At which strain along [001] under uniaxial stress does Sr2TiNbO6 (P4/mmm) reach a uniaxial stress of 5.2 GPa, within 0.6 GPa? PBE calculations in the unnamed code answer this. The available settings are -2, -1, +1 and +2 %, and no others.

First, at +1 %, the result is 2.7 GPa. So far the value is too low, and more stretching needs more tensile stress. This points to +2 %, giving 5.2 GPa. The target of 5.2 GPa is met within the tolerance, and the search stops here.